Searching films that contain nickel for a crystal with the wanted net spin moment per atom

Among 8 films that contain nickel, I look for one with a net spin moment per atom of 1.8 μB, within 0.1 μB, calculating one candidate at a time with PW91 in FLEUR. I relaxed the crystal structures beforehand with PBEsol, a different method from the one behind these values.

The table below lists the density of states near the Fermi level of each candidate from earlier calculations.

| candidate | crystal structure | film | DOS within 0.2 eV of the Fermi level (states/eV per atom) |
|---|---|---|---|
| Fe2Ni3(100) | – | 7 Å, Fe at the surface | 1.034 |
| Ni2Cu3(111) | – | 10 Å, Ni at the surface | 0.967 |
| Co2Ni2Cu(001) | – | 12 Å, Co at the surface | 1.112 |
| CoNi2CuPt(001) | – | 12 Å, Pt at the surface | 1.333 |
| Fe2CoNi(110) | P4/mmm | 8.1 Å | 0.785 |
| Ni2Rh3(111) | – | 11 Å, Ni at the surface | 1.787 |
| FeNi3Pt(100) | – | 7 Å, Pt at the surface | 1.127 |
| FeNi3(111) | Cu3Au type | 6.0 Å | 0.961 |

The choice follows a trend from earlier results for films that contain nickel: a higher density of states near the Fermi level mostly comes with a smaller net spin moment per atom.

For Co2Ni2Cu(001), the first candidate, the net spin moment per atom comes out at 0.9 μB. That is too low, so I take a crystal with a lower density of states near the Fermi level next: Fe2CoNi(110), whose density of states near the Fermi level is 0.785 states/eV per atom. It gives 2.0 μB. Going by a straight line through the last two results, the target lies near a density of states near the Fermi level of 0.844 states/eV per atom. The closest remaining candidate is FeNi3(111), at 0.961 states/eV per atom, which gives 1.2 μB. I have no untried candidate left in the range that matters. The data and the search rule put the density of states near the Fermi level of the wanted crystal between 0.785 states/eV per atom and 0.961 states/eV per atom, yet every remaining crystal lies outside that window. Fe2CoNi(110) comes closest with 2.0 μB.